Problem: which of 8 crystals of space group I-4m2 that contain arsenic has a density of states near the Fermi level of 0.23 states/eV per atom within 0.01 states/eV per atom? The density of states near the Fermi level is calculated one candidate at a time with LAK in VASP. All calculations use structures previously relaxed with r2SCAN.

Known mean atomic mass of the candidates:

| candidate | mean atomic mass (u) |
|---|---|
| SrMnAuAs2 | 97.9 |
| SrMnAgAs2 | 80.1 |
| SrMnCuAs2 | 71.2 |
| GeAs2Te2S2 | 77.4 |
| In3AsN2 | 74.6 |
| BaCuRuAs2 | 90.4 |
| Ga3AsN2 | 52.0 |
| SnAsO4 | 42.9 |

Among crystals of space group I-4m2 that contain arsenic, a higher mean atomic mass has in earlier results mostly gone with a higher density of states near the Fermi level. The choice of candidates follows this rule.

Ga3AsN2 is calculated first. Its density of states near the Fermi level is 0.06 states/eV per atom.

Too low. Next: SrMnCuAs2, with a higher mean atomic mass (71.2 u). Result: 0.23 states/eV per atom.

SrMnCuAs2 meets the target with 0.23 states/eV per atom.